## Finding the wanted minimum direct gap among crystals of space group P1

Using PBEsol in VASP, we calculate the minimum direct gap of 11 crystals of space group P1 one at a time until one lies within 0.1 eV of 3.3 eV. The table below lists the mean nearest-neighbour distance of each candidate from earlier calculations.

\begin{tabular}{lr}
\hline
candidate & mean nearest-neighbour distance (Å) \\
\hline
Mg3Zn2GeO6 & 1.9511 \\
Mg3ZnSi2Ge2N8 & 1.8511 \\
Mg3ZnSi4P8 & 2.2993 \\
NaLiLa2Ti4O12 & 1.9790 \\
SnO2 & 1.9481 \\
YSc2AlN4 & 2.1204 \\
HfSiSnO6 & 1.7607 \\
ScInSiSnO7 & 1.8284 \\
Mg3ZnSi4N8 & 1.8238 \\
Mg3ZnSi4As8 & 2.4031 \\
BPO4 & 1.4611 \\
\hline
\end{tabular}

The search is guided by earlier results for crystals of space group P1: where the mean nearest-neighbour distance is larger, the minimum direct gap is mostly smaller.

1. Starting with BPO4, we get 5.5 eV.
2. This is too high, so the next candidate has a larger mean nearest-neighbour distance: Mg3ZnSi2Ge2N8, with 1.8511 Å. It gives 3.3 eV.

This is the crystal the search was looking for.